Calculations with PET-OMAD-S in UPET were made for one candidate after another, to find among 11 crystals that contain scandium one with a longitudinal speed of sound of 4.130 km/s within 0.200 km/s. The candidates and their known values of mean atomic mass were as follows.

```
candidate           mean atomic mass (u)
BaScGeH (P-6m2)                    63.98
ScAl2BiN4 (R-3m)                   45.49
Sc2SeS (P4/mmm)                    50.24
ScZrBC2 (Cmcm)                     34.20
Sc4InN5 (R-3m)                     36.47
Sc2AlIn5 (I4/mmm)                  86.37
Sc2PbTe4 (Pnma)                   115.36
YSc2N3 (C2/m)                      36.81
YSc5N6 (P-3m1)                     33.14
Sc3Cu2AuSi3 (Amm2)                 60.35
LiScTe4 (P2_1/c)                   93.72
```

In earlier results for crystals that contain scandium, those with a higher mean atomic mass had mostly shown a lower longitudinal speed of sound. The candidates were selected on this basis.

The first candidate was ScAl2BiN4, with a longitudinal speed of sound of 7.202 km/s.

Since the value was above the target, the search moved to a higher mean atomic mass with Sc2AlIn5, at 86.37 u, which gave 4.072 km/s.

This was the crystal that had been looked for, and the search ended.